For TaNbB2 (Amm2) we set out to find the share of B replaced by Cl at which its lattice parameter a reaches 3.2641 Å, within 0.0200 Å, by calculation with PBEsol in VASP 6.6.1. Our runs are restricted to 0, 7.14, 12.5 and 25 %, which means any answer must come from among these points.

A first run at 0 % yielded 3.1500 Å. Since the first result was too low and had come from a setting at the edge of the range, every remaining candidate lay on a single side of it. The search moved to 12.5 %, and this run gave 3.2990 Å. The last two runs, joined by a straight line, point to about 9.6 %. At 7.14 %, the nearest setting we could use, the calculation gave 3.2122 Å. The settings 7.14 % and 12.5 % are neighbours, and the target of 3.2641 Å lies between their results, yet both miss it by more than the tolerance allows. The closest result came from 12.5 %, at 3.2990 Å, and a linear interpolation suggests the target would be reached at about 10.3 %.